Of 11 crystals of space group C2, one is sought whose formation energy comes to -2.338 eV/atom, within 0.080 eV/atom. Each candidate is calculated in turn with PBEsol in GPAW 26.7.0. Each candidate's mean nearest-neighbour distance, as found in earlier calculations, appears in the table below.

| candidate | mean nearest-neighbour distance (Å) |
|---|---|
| Si2GeO6 | 1.649 |
| TiSn2O6 | 1.919 |
| Li6HS2I | 2.205 |
| Nb4AsP3 | 2.525 |
| GeSeS | 2.294 |
| BaLaBiH8 | 2.278 |
| Al2Cu2SeS3 | 2.289 |
| GeSnTe2S2 | 2.393 |
| ZrHf2Si2GeN8 | 1.815 |
| ZrTaSi2Ge2 | 2.627 |
| BiSbSe3 | 2.711 |

Earlier results for crystals of space group C2 show that those with a larger mean nearest-neighbour distance mostly have a higher formation energy. This guides the choice among the candidates.

For the first candidate, ZrTaSi2Ge2, the formation energy comes out as -0.531 eV/atom. To lower the result, a crystal with a smaller mean nearest-neighbour distance is taken: TiSn2O6 (1.919 Å). Its result is -2.078 eV/atom. Drawing a straight line through the last two results gives a mean nearest-neighbour distance of about 1.800 Å. ZrHf2Si2GeN8, with 1.815 Å, lies nearest and yields -1.124 eV/atom. The result for ZrHf2Si2GeN8 moved away from the target, against the rule of thumb, so the mean nearest-neighbour distance is not all that counts. Since the value lies above the target, Si2GeO6 is chosen next for its smaller mean nearest-neighbour distance of 1.649 Å. It yields -2.379 eV/atom. Its result meets the target of -2.338 eV/atom within the tolerance, and the search among the crystals ends.